Which of 8 films with (010) faces has an ionisation energy of 6.5 eV, within 0.1 eV? Candidates are calculated one by one with HSE06@PBE in GPAW 26.7.0. These calculations used structures already relaxed with PBE. Known from earlier calculations, the band gap values of the candidates are as follows.

```
candidate       crystal structure              film  band gap (eV)
Al2GaAs2P(010)                 Cm             6.0 Å           1.03
Au2S3(010)                   Fdd2             7.2 Å           1.03
Ga6As5P(010)                   Cm            12.1 Å           1.61
BiSeCl(010)                  Pnma             8.3 Å           2.83
Al3As2P(010)                 Imm2            12.0 Å           1.75
Si7Ge(010)                   Cmm2  19.0 Å, H-capped           0.99
ZnCdHgTe3(010)                 Cm             9.2 Å           1.78
SnS(010)                     Pnma             8.0 Å           1.57
```

In earlier results on films with (010) faces, band gaps and ionisation energies mostly rise together: a larger band gap, a higher ionisation energy. That guides the choice.

1. First up: Al2GaAs2P(010). Result: 5.8 eV.
2. To bring the value up, the next candidate has a larger band gap: ZnCdHgTe3(010) (1.78 eV). It returns 5.6 eV.
3. The rule of thumb fails for ZnCdHgTe3(010), whose result drifted from the target. More than band gap is at work. To bring the value up, the next candidate has a larger band gap: BiSeCl(010) (2.83 eV). It returns 6.5 eV.

That matches 6.5 eV within the tolerance, so this is the crystal.